Finding the volume per atom that gives Au (diamond) the wanted pressure

For Au (diamond), I want to know at which volume per atom the pressure equals -3.7 GPa to within 0.2 GPa. I run the unnamed code with PBEsol at a series of settings to find out. For this question I am limited to the settings 24.046, 28.418, 29.227 and 29.511 Å³, and I cannot place runs between them.

My first calculation was at 28.418 Å³. The result is -2.4 GPa. The value so far was too high. Since a smaller volume means a higher pressure, I moved to 29.227 Å³, on the side this points to, and obtained -3.8 GPa. This is within the tolerance, so I stopped the search after two runs.